Minimum direct gap among crystals that contain arsenic

Out of 9 crystals that contain arsenic, which one has a minimum direct gap of 2.029 eV (within 0.060 eV)? To find out, we calculated the minimum direct gap for the candidates one after the other, using vdW-DF3-opt1 in Quantum ESPRESSO 7.5. The table below lists the mean atomic mass of each candidate, which we already know.

| candidate | structure | mean atomic mass (u) |
|---|---|---|
| CaMg2AsP | P3m1 | 38.9 |
| GaAs | zinc blende | 72.3 |
| GaAlAs2 | I-42d | 61.6 |
| SrMg2AsP | P3m1 | 48.4 |
| GaInAsP | Pmc2_1 | 72.6 |
| BaMg2AsP | P3m1 | 58.4 |
| AsTeI | P3m1 | 109.8 |
| AlAs | zinc blende | 51.0 |
| AlAs | wurtzite | 51.0 |

Among crystals that contain arsenic, earlier results show that a smaller minimum direct gap is mostly found where the mean atomic mass is higher. This guided our choice. We started with BaMg2AsP, which gives 1.688 eV. This is too low, so next we tried a crystal with a lower mean atomic mass: AlAs (zinc blende), whose mean atomic mass is 51.0 u. It gives 1.819 eV. Following a straight line through the last two points, the target should be at a mean atomic mass of roughly 39.1 u. CaMg2AsP (38.9 u) is the closest remaining candidate, and it gives 2.018 eV. That is close enough, so this is the one.